To find a change in volume per atom of 2.269 %, within 0.100 %, among 15 indium-doped crystals, I ran PBEsol calculations in VASP for one candidate after another. Listed here is the distance to the site's neighbours of each candidate, as obtained in earlier calculations.

```
candidate    crystal structure                      defect  mean distance to neighbours (Å)
MoN                     P6_3mc  In-doped, cell of 32 atoms                             2.28
Al9Co7                   Pm-3m  In-doped, cell of 32 atoms                             2.72
ZnS                zinc blende  In-doped, cell of 32 atoms                             2.60
Ni4Pd3SiGe4               I4mm  In-doped, cell of 24 atoms                             2.71
Sc3Ta3Al2N2               Amm2  In-doped, cell of 30 atoms                             2.99
ZnGa2O4                 spinel  In-doped, cell of 28 atoms                             2.08
NiPtSi                   P-62m  In-doped, cell of 27 atoms                             2.69
Y2Si2O7                   C2/m  In-doped, cell of 33 atoms                             2.01
Mg2HfSiAs4                 I-4  In-doped, cell of 32 atoms                             2.63
ZnHgSeS                   Pmm2  In-doped, cell of 32 atoms                             2.56
SrAl4                   I4/mmm  In-doped, cell of 25 atoms                             2.75
Mg2Pt3O8                  R-3m  In-doped, cell of 26 atoms                             2.24
Zn3N2                     Ia-3  In-doped, cell of 40 atoms                             2.19
Zn2GeSnO6                   R3  In-doped, cell of 40 atoms                             2.08
MgMoO4                    P2/c  In-doped, cell of 24 atoms                             2.16
```

The choice of the next candidate is guided by earlier results for indium-doped crystals, in which a larger distance to the site's neighbours mostly coincided with a smaller change in volume per atom.

1. For the first candidate, In-doped MgMoO4, the change in volume per atom comes out as 2.693 %.
2. That is too high, so the next candidate should have a larger distance to the site's neighbours: In-doped MoN, at 2.28 Å. It gave 1.673 %.
3. A linear estimate from the last two points places the target near a distance to the site's neighbours of 2.21 Å. The closest remaining candidate is In-doped Zn3N2, at 2.19 Å, which yielded 2.302 %.

With this result, the crystal sought has been found, after three runs.